The minimum direct gap of crystals of three elements: a targeted screening

The minimum direct gap of 8 crystals of three elements is to be calculated with r2SCAN0 in VASP 6.6.1, one candidate at a time, until one meets 7.347 eV within 0.200 eV. The calculations start from structures that had already been relaxed with PBEsol.

For each candidate, the mean atomic mass is already available, as shown in the following table.

```
candidate,structure,mean atomic mass (u)
BaCaF4,R-3m,42.23
HgPb3Te4,R3m,166.57
LiTaO3,R3c,47.18
GaInAs2,P-4m2,83.60
TaAlO4,P-4m2,45.32
TiGeO4,F-43m,30.75
ZrSiO4,P2,30.55
AlBSb2,P-4m2,70.33
```

Previous results for crystals of three elements suggest that their minimum direct gap mostly falls as the mean atomic mass rises, being smaller where the mean atomic mass is higher. This relation guided which candidates were tried.

Starting with HgPb3Te4, the calculated minimum direct gap is 2.046 eV. To raise the result, we choose a crystal with a lower mean atomic mass, GaInAs2 at 83.60 u, which gives 1.588 eV. The result for GaInAs2 runs against the rule of thumb and away from the target, indicating that the mean atomic mass does not fully determine it. The search proceeds. Since the result lies below the target, we turn to a crystal with a lower mean atomic mass, namely ZrSiO4 (30.55 u), which yields 7.437 eV. The search thus ends with this crystal as the one that was sought.